The question was which of 14 crystals that contain phosphorus has an elastic constant C12 of 84 GPa, to within 3 GPa. I calculated the elastic constant C12 for one candidate at a time with PBEsol in the unnamed code.

From earlier calculations, the volume per atom of each candidate is as follows:

| candidate | structure | volume per atom (Å³) |
|---|---|---|
| AlGaBiP | P3m1 | 25.4 |
| KTi2PC | P4mm | 21.5 |
| Al4PN3 | P-43m | 12.6 |
| In2CuPSe2 | I-4m2 | 24.5 |
| Mn2FeP6C6 | P-31m | 16.6 |
| CsTi2PC | P4mm | 23.8 |
| Ga5AsP4 | I-4 | 20.6 |
| Ga2InP3 | P6_3mc | 21.8 |
| BeAl2SiP4 | I-42m | 18.5 |
| LuCo4P2 | P4_2/mnm | 11.8 |
| Ga6Sb2AsP3 | P3m1 | 23.2 |
| Al3In2As2P3 | R3m | 23.3 |
| AlPO4 | I-4 | 15.7 |
| W2P3 | P-6m2 | 15.4 |

Within crystals that contain phosphorus, earlier results point to a lower elastic constant C12 for those with a larger volume per atom in most cases, so I used that as a guide.

The first candidate was KTi2PC, with an elastic constant C12 of 72 GPa.

The value falls short, which calls for a smaller volume per atom. Ga5AsP4, with 20.6 Å³, gave 47 GPa.

So Ga5AsP4 broke the rule of thumb by moving away from the target, and the volume per atom isn't all that matters. The search carries on from here. With the result too low, I turned to Mn2FeP6C6, which has a smaller volume per atom (16.6 Å³), and obtained 72 GPa.

Drawing a straight line through the two latest results gives about 14.7 Å³ for the volume per atom. W2P3, at 15.4 Å³, is the nearest of the remaining crystals, and its result was 86 GPa.

This crystal fits the target, so no further candidates needed checking.